### Which of the crystals that contain selenium has the formation energy we want

I looked for a crystal with a formation energy of −0.8733 eV/atom, within 0.0200 eV/atom, among 11 crystals that contain selenium, working through them one at a time with r2SCAN in GPAW 26.7.0.

I started from the known mean atomic mass of each candidate, listed in the table below.

```
candidate,mean atomic mass (u)
Al3InSe6 (Cm),66.96
TlCu4Se3 (P4/mmm),86.93
TiSnSe4 (Imma),80.41
Cd8Te3Se4S (P3m1),101.88
Cd3HgSe2S2 (Pmm2),94.99
Zn3Cd3Te4Se2 (Pm),100.14
Zn4SeS3 (Pm),54.58
ZnSe (wurtzite),72.18
MgZn3Se2S2 (Cmm2),55.31
Sc2Sn2Se5 (Cm),80.24
Pb10SeS9 (C2/m),121.98
```

In earlier results for crystals that contain selenium, the ones with a higher mean atomic mass mostly have a higher formation energy too, so I picked candidates with that in mind. For Zn4SeS3, the first one I calculated, the result was −0.9596 eV/atom. That is too low, so next I took a crystal with a higher mean atomic mass: Al3InSe6, whose mean atomic mass is 66.96 u. It gave −0.8634 eV/atom. That matches −0.8733 eV/atom, so this crystal is the one the search was after.